For GaInO3 (R-3), the pressure is varied until the minimum direct gap comes to 4.13 eV within 0.03 eV. Runs use GPAW with HSE06@PBE. All calculations use structures relaxed earlier with PBEsol. Runs are possible only at 0, 4, 8 and 16 GPa.

The search starts at 0 GPa with a result of 3.48 eV. The first run used an end of the available range and gave a value below the target. Only settings on one side remain, so 4 GPa is run next. It gives 3.66 eV. From a straight line through the last two results, the target lies near 14.4 GPa. At 16 GPa, the closest available setting, the result is 4.11 eV. With this result inside the tolerance, the search for 4.13 eV is complete.